For SiO2 (P6_3/mmc), we search for the share of Si replaced by Sn that brings the mean nearest-neighbour distance to 1.658 Å, accepting any result within 0.010 Å. All runs use HSE06 in VASP 6.6.1. Runs are available at 0, 25, 50, 75 and 100 % and at no other settings.

A first calculation at 100 % returns 1.906 Å. With the first run at a limit of the range and its value too high, the remaining choices all lie on one side. The run at 75 % yields 1.776 Å. A straight line through the last two runs reaches the target at about 52 %. The nearest available setting is 50 %, which gives 1.655 Å. The result is close enough to the target of 1.658 Å, and no further runs are needed.